## Going through point defects in crystals that contain arsenic to hit a chosen change in volume per atom

Here we have 10 point defects in crystals that contain arsenic, and we want the one whose change in volume per atom is 1.2 %, within 0.2 %. We'll compute change in volume per atom candidate by candidate with PET-MAD-S 1.6 in UPET 0.3.1. For each candidate, the distance to the site's neighbours is already known from earlier calculations, as shown in the table.

| candidate | crystal structure | defect | mean distance to neighbours (Å) |
|---|---|---|---|
| BaPd2As2 | P4/mmm | 8.33% Sb | 2.771 |
| Ga3In2As5 | R3m | Cd-doped, cell of 30 atoms | 2.575 |
| Zn2Si2As3P | C2 | Te-doped, cell of 32 atoms | 2.618 |
| BeGeAs2 | R3m | Sb-doped, cell of 28 atoms | 2.609 |
| Al7GaSb4As4 | Cm | 7.14% Cd | 2.679 |
| Ca2Y2As2C | P-6m2 | N-doped, cell of 28 atoms | 2.459 |
| ScAlInAs3 | P3m1 | 8.33% C | 2.424 |
| ZnGeAs2 | I-42d | Si-doped, cell of 40 atoms | 2.385 |
| MgCuAs | P4/nmm | C-doped, cell of 24 atoms | 2.431 |
| Ga6AsP2N3 | P31m | 5.56% Zn | 2.217 |

For point defects in crystals that contain arsenic, a larger distance to the site's neighbours has mostly gone with a larger change in volume per atom in earlier results, so that's a useful guide here.

First up is ScAlInAs3 with 8.33% C: −3.1 %. Too low. Next is BaPd2As2 with 8.33% Sb, whose distance to the site's neighbours is larger at 2.771 Å, and it gives 1.2 %. That matches the target of 1.2 % within the tolerance, so this crystal is the one we wanted.